The task is to find the thickness of a film with (001) faces giving ZrSi2 (Cmcm) a mean nearest-neighbour distance of 2.529 Å, to within 0.002 Å. Runs are done with SevenNet-0 in SevenNet 0.13.0. At present, runs can be done only at 3.7, 5.5, 7.4 and 9.2 Å.

At 5.5 Å, the first run gives 2.524 Å.
This is too low, and one run does not show which way to go, so a second run follows at 7.4 Å. It gives 2.528 Å.
That lies within tolerance of the target of 2.529 Å. The search ends after two runs.